Target Debye temperature within crystals of space group C2/m

Target: a Debye temperature of 185.10 K, within 20.00 K, among 11 crystals of space group C2/m. Candidates are run one by one with PET-MAD-S 1.6 in UPET. Each candidate's mean atomic mass is known beforehand, as listed below.

```
candidate      mean atomic mass (u)
AlGaW2B2                      81.00
Ta3Al2C5                      65.69
Sc2Al3GaIn2N8                 36.39
YSc5N6                        33.14
AlWS4                         56.51
Pb5SeS4                      124.32
Ba4P2ClF                      83.21
NbWSi4                        64.85
Hf2Ta3C5                      95.99
Hf4CdPt                      170.24
Ta3V2C5                       70.48
```

The choice is guided by earlier results for crystals of space group C2/m: where the mean atomic mass is higher, the Debye temperature is mostly lower. Calculated first, AlWS4 has a Debye temperature of 365.62 K. Too high, so next is Ba4P2ClF, with its higher mean atomic mass (83.21 u). It comes out at 197.07 K. This is the crystal the search was for, and no further candidate is checked.